The formation energy of 11 crystals of space group Cm is to be calculated with PBE in VASP, one candidate at a time, until one meets −1.15 eV/atom within 0.05 eV/atom.

For each candidate, the volume per atom has already been calculated, and these values are collected in the following table.

| candidate | volume per atom (Å³) |
|---|---|
| Zn2Al3GaO8 | 10.4 |
| Al3GaIn2As6 | 25.4 |
| Ga2In3As3N2 | 21.1 |
| YAl3PN3 | 14.3 |
| AlIn6Sb7 | 35.5 |
| Al12SbAs2P9 | 22.0 |
| Si3Ge4Sn3 | 26.2 |
| AlGa4Sb2As3 | 26.1 |
| CoNi6PdSi4Ge4 | 13.3 |
| Ga8SbP7 | 21.9 |
| Au2As2TeSe2S3 | 27.8 |

Earlier results for crystals of space group Cm show that those with a larger volume per atom mostly have a higher formation energy, and this guided the choice of candidates.

The first calculation, for Zn2Al3GaO8, yields −2.30 eV/atom. The result is below the target, so Al12SbAs2P9, with a larger volume per atom of 22.0 Å³, is calculated next and gives −0.54 eV/atom. This is too high, so a crystal with a smaller volume per atom comes next: YAl3PN3, whose volume per atom is 14.3 Å³. It gives −1.15 eV/atom. The search thus ends with this crystal as the one that was sought.